For W3MoTe2S6 (Pm), the share of S replaced by Se giving a volume per atom of 20.9 Å³ within 0.1 Å³ is sought by calculation (PET-OMat-S+D3(BJ), UPET). Only the following settings are open for runs: 0, 16.7, 50, 83.3 and 100 %.

Run 1, at 50 %, gives 20.3 Å³. Result too low, direction unknown from one point. Run at 100 % gives 21.2 Å³. A linear estimate gives about 83 %. Run at 83.3 %, nearest possible: 20.9 Å³. The target was 20.9 Å³, and this result is within tolerance. Done.